Which of 13 crystals of space group P-6m2 has a density of 2.160 g/cm³, within 0.200 g/cm³? To answer this, the density is calculated candidate by candidate at the PBE level using VASP. The table below lists the previously known mean atomic mass of each candidate.

| candidate | mean atomic mass (u) |
|---|---|
| ZrTi3N4 | 36 |
| SnC2 | 48 |
| SiSn5 | 104 |
| NaHfO | 72 |
| MgSi4O8 | 20 |
| Na2Hf2Cd | 103 |
| Sc3Te2 | 78 |
| Sc2AlP3 | 35 |
| HfB2 | 67 |
| Ni5Cu | 60 |
| SmHfW | 171 |
| Sc2NF3 | 27 |
| Sc2GaN2 | 38 |

In the case of crystals of space group P-6m2, earlier work shows that a higher mean atomic mass is largely associated with a higher density, and the search is steered accordingly. Sc3Te2 is calculated first and gives 5.076 g/cm³. The result is above the target, so Sc2AlP3, with a lower mean atomic mass of 35 u, is calculated next and gives 3.337 g/cm³. As this exceeds the target, a crystal with a lower mean atomic mass is chosen next: MgSi4O8, with 20 u, which gives 2.083 g/cm³. As this matches the target within the tolerance, the crystal sought has been found and the search terminates.